This section searches 13 crystals that contain aluminium for a crystal with a band gap of 2.717 eV, allowing a deviation of 0.300 eV. Calculations with GLLB-SC in GPAW are carried out for one candidate after another. All structures had first been relaxed using PBEsol, and these calculations start from the relaxed geometries. Before the search, the mean atomic mass of all candidates is known. The values are given below.

```
candidate     structure  mean atomic mass (u)
Al2Ga4SbAs4P         C2                 65.44
ZnAl2S4          spinel                 35.37
AlIn2Sb3           P3m1                103.65
AlGa4As5            I-4                 68.05
Al2GaN3           P-3m1                 27.62
GaAl3As4             Cm                 56.29
GaAlN2              R3m                 31.18
Al2Ga2Sb3P         Amm2                 73.71
YAlO3              R-3c                 32.78
AlB3N4               Cm                 14.43
Al8AsP7              Cm                 31.72
Al2SbAs           P-4m2                 62.66
Al6Sb3As2P           Cm                 59.00
```

Earlier results for crystals that contain aluminium indicate that the mean atomic mass and the band gap mostly move in opposite directions. Candidates with a higher mean atomic mass are therefore expected to have a smaller band gap.

The search begins with AlGa4As5, and the calculation gives 1.371 eV.

The value falls short of the target. The next choice is GaAl3As4, which has a lower mean atomic mass of 56.29 u, and the calculation gives 2.332 eV.

The result lies below the target, so the search turns to ZnAl2S4, whose mean atomic mass of 35.37 u is lower. Its calculated value is 4.019 eV.

The search ended without a match. Judging from the results so far and the rule that guided the search, the sought crystal should have a mean atomic mass between 35.37 u and 56.29 u, but none of the untried candidates falls in that range. The closest result, 2.332 eV, belonged to GaAl3As4.